## Matching a target substitution energy within tin-doped crystals

Sought is a crystal among 14 tin-doped crystals whose substitution energy lies within 0.200 eV of 5.569 eV. Calculations use PBEsol in the unnamed code, one candidate after another. Earlier calculations give the following values of distance to the site's neighbours for the candidates.

\begin{tabular}{lrrr}
\hline
candidate & crystal structure & defect & mean distance to neighbours (Å) \\
\hline
AlCuSe2 & I-42d & Sn-doped, cell of 32 atoms & 2.5873 \\
GeO2 & P4\_2/mnm & Sn-doped, cell of 48 atoms & 2.0195 \\
Zr3Nb2Ga3 & P6\_3/mcm & Sn-doped, cell of 32 atoms & 2.9349 \\
ZrO2 & P4\_2/nmc & Sn-doped, cell of 48 atoms & 2.0126 \\
NbP & I4\_1md & Sn-doped, cell of 36 atoms & 2.6723 \\
TiNb2Mo4 & Fmm2 & Sn-doped, cell of 28 atoms & 2.9938 \\
In7Sb2As5 & C2/m & Sn-doped, cell of 28 atoms & 3.0003 \\
SiO2 & P1 & Sn-doped, cell of 48 atoms & 1.9274 \\
Y3InN4 & I4/mmm & Sn-doped, cell of 32 atoms & 2.3967 \\
In2BiSb & – & Sn-doped, sheet, cell of 24 atoms & 3.1301 \\
LaGa2PtIr & Cmme & Sn-doped, cell of 30 atoms & 2.6063 \\
GaInAs2 & R3m & Sn-doped, cell of 28 atoms & 2.6849 \\
MnAl12 & Im-3 & Sn-doped, cell of 26 atoms & 2.8605 \\
La2GaIn & P4/mmm & Sn-doped, cell of 32 atoms & 3.2981 \\
\hline
\end{tabular}

Among tin-doped crystals, a larger distance to the site's neighbours has mostly gone with a lower substitution energy in earlier results, so the search uses this as a guide.

The first candidate is Sn-doped In2BiSb, with a substitution energy of 0.320 eV.

The result lies below the target, so Sn-doped ZrO2, whose distance to the site's neighbours is smaller at 2.0126 Å, is tried. It gives 5.702 eV.

Match found. The search is complete after two runs.